## Finding the share of Zn replaced by Y that gives ZnO (rock salt) the wanted maximum gap near the Fermi level

For ZnO (rock salt), we search for the share of Zn replaced by Y that gives a maximum gap near the Fermi level of 2.33 eV within 0.04 eV, calculating each setting with HSE06 in VASP 6.6.1. Keep in mind that the geometries come from an r2SCAN relaxation carried out beforehand. Keep in mind that calculations are available only at 0, 3.7, 6.25 and 12.5 %, so the answer has to be one of these settings.

At 0 %, the first calculation yields 2.73 eV. Result of the first run, at an extreme setting: too high. Settings on one side are therefore excluded, and 3.7 % is run next. It gives 2.49 eV.

Fitting a straight line to the last two results suggests 6.2 %. Rounding to the nearest available setting, we run 6.25 % and get 2.36 eV. The result lies within the tolerance, and we are done.

The table below lists all runs described above, in the order in which they were made.

| share replaced (%) | max. gap near the Fermi level (eV) |
|---|---|
| 0 | 2.73 |
| 3.7 | 2.49 |
| 6.25 | 2.36 |